The question was which strain along [001] under uniaxial stress gave GaIn2Sb2P (I-4m2) a volume per atom of 29.444 Å³, within 0.020 Å³. It was answered with calculations using PBEsol in the unnamed plane-wave code. Only the settings -2, -1, 0, +1 and +2 % were available for the runs.

A first calculation was made at 0 %. The result was 29.360 Å³.

Because stretching a crystal usually gives it more volume, a result that was too low indicated which side to search next. The workflow ran +2 % and obtained 29.552 Å³.

A linear estimate from the last two runs put the target at about +0.9 %, so the next run was made at the nearest available setting, +1 %. It gave 29.454 Å³.

This value was accepted as within the tolerance, which ended the search.

The runs are tabulated below in the order in which they were performed.

| strain (%) | volume per atom (Å³) |
|---|---|
| 0 | 29.360 |
| 2 | 29.552 |
| 1 | 29.454 |